Finding the share of Sc replaced by Al that gives ScIr (CsCl type) the wanted heat capacity at 300 K

For ScIr (CsCl type), we look for the share of Sc replaced by Al at which the heat capacity at 300 K comes to 22.73 J/(K·mol of atoms), allowing 0.04 J/(K·mol of atoms) either way. We use PET-OMAD-S in UPET for each calculation. The available settings are 0, 25, 50, 75 and 100 %, and runs can only be done at these values.

Our first run is at 100 %. It gives 22.65 J/(K·mol of atoms). Here is what we know so far: the first run used the end of the range, and its value is too low. The remaining settings all lie on one side of it. Trying 75 % next, we get 22.76 J/(K·mol of atoms). Good, that lies within the tolerance of the target value. The search ends here. Interpolating between the runs, the value would be exactly 22.73 J/(K·mol of atoms) at about 81.8 %.